Using VASP with PBEsol, 8 crystals that contain magnesium are screened one at a time for a minimum direct gap of 1.203 eV, within 0.100 eV.

For each candidate, the formation energy is already known from earlier calculations:

| candidate | structure | formation energy (eV/atom) |
|---|---|---|
| Mg4TiSiO8 | P3m1 | -2.8774 |
| Mg2CdN2 | P-3m1 | -0.3284 |
| Mg3Zn3Cd2S8 | Cmm2 | -0.9793 |
| Mg2ZnCdS4 | Pm | -1.0514 |
| Ca2MgSO6 | Fm-3m | -2.3274 |
| Ca2MgO3 | P-3m1 | -2.9172 |
| Mg4TeSeS2 | Cm | -1.1860 |
| Mg3Zn5S8 | Pm | -1.0288 |

Earlier results for crystals that contain magnesium show that those with a higher formation energy mostly have a smaller minimum direct gap. This guides the choice of candidates.

1. Mg2CdN2 was calculated first and gives 0.840 eV.
2. Next, Mg3Zn5S8, picked for its lower formation energy of -1.0288 eV/atom because the last value was too low. It returns 2.479 eV.
3. With the result too high, the search moves to Mg3Zn3Cd2S8, whose formation energy is -0.9793 eV/atom, a higher value. It yields 2.119 eV.

After three runs, the search ends without a candidate. The guiding rule and the data collected place the required formation energy between -0.9793 eV/atom and -0.3284 eV/atom, and no remaining untried candidate lies there. Closest result: Mg2CdN2, with 0.840 eV.